Among 11 crystals that contain cadmium, which reaches an effective hole mass of 0.09 mₑ to within 0.02 mₑ? Calculations with VASP at the r2SCAN level, one crystal at a time, decide it.

The table lists the band gap of each candidate, taken from earlier calculations.

\begin{tabular}{lrr}
\hline
candidate & structure & band gap (eV) \\
\hline
Mg3CdTe2Se2 & Pmmm & 0.6 \\
Zn5Cd3S8 & P3m1 & 1.7 \\
Cs2CdSnBr2Cl4 & I4/mmm & 1.9 \\
In4CdP4S & R3m & 0.9 \\
GaCd2CuS4 & I-42m & 1.0 \\
ZnCd3Si2Ge2O12 & P1 & 2.8 \\
CdSiSb2 & I-42d & 0.5 \\
Mg2Cd3HgTe6 & C2 & 1.3 \\
ZnCd2HgTe4 & Pm & 0.8 \\
Cs2CdPbBr5Cl & Pmmm & 1.2 \\
Cd4Se3S & P-43m & 1.1 \\
\hline
\end{tabular}

For crystals that contain cadmium, earlier results mostly pair a larger band gap with a larger effective hole mass, and this guides the search. The search begins with Cd4Se3S, at 0.26 mₑ. Since the value is too high, we pick In4CdP4S with its smaller band gap (0.9 eV) and obtain 0.21 mₑ. Above the target, hence ZnCd2HgTe4 next, whose band gap of 0.8 eV is smaller. Result: 0.18 mₑ. Too high. Next is Mg3CdTe2Se2, with the smaller band gap of 0.6 eV, giving 0.46 mₑ. With Mg3CdTe2Se2, the value went the wrong way, which shows that the band gap is not the only factor. We go on. Since the value is too high, we pick CdSiSb2 with its smaller band gap (0.5 eV) and obtain 0.09 mₑ. That is within tolerance. This crystal is the one looked for, and the search ends.